Finding the strain along a shortest lattice vector under uniaxial stress at which Sb2S3 (single layer) reaches a target film height

We look for the strain along a shortest lattice vector under uniaxial stress that brings the film height of Sb2S3 (single layer) to 6.325 Å (tolerance 0.010 Å), using PET-MAD-S 1.6 in UPET 0.3.1. Runs are possible only at 0, +1.2, +2.4 and +4.8 %.

At 0 %, the first result is 6.431 Å.

The opening run takes an extreme setting. Its value comes out too high, so only the settings on one side stay in play. Next is +1.2 %, which gives 6.398 Å.

A straight line through the last two runs reaches the target near +3.9 %. The nearest available setting is +4.8 %, which gives 6.295 Å.

With the target between the values at +1.2 % and +4.8 %, the next setting is +2.4 %, between the two. It yields 6.365 Å.

The search ends without a match. The target of 6.325 Å lies between the results for +2.4 % and +4.8 %, two neighbouring settings, yet both miss by more than the tolerance. +4.8 % comes closest and gives 6.295 Å. Linear interpolation puts the target at about +3.8 %.